This section determines the share of Ge replaced by Si that gives MgGeSe3 (R3c) a lattice parameter a of 6.50 Å, within 0.01 Å, from PBEsol calculations in Quantum ESPRESSO. The available settings are limited to 0, 25, 50, 75 and 100 %.

We start at 50 % and obtain 6.56 Å. Since one run alone does not reveal the direction and the value is too high, we try 75 % next and obtain 6.53 Å.

The value moves toward the target but does not reach it. We go further, to 100 %, and obtain 6.50 Å. The result meets the target of 6.50 Å within the tolerance, so the search stops after three runs.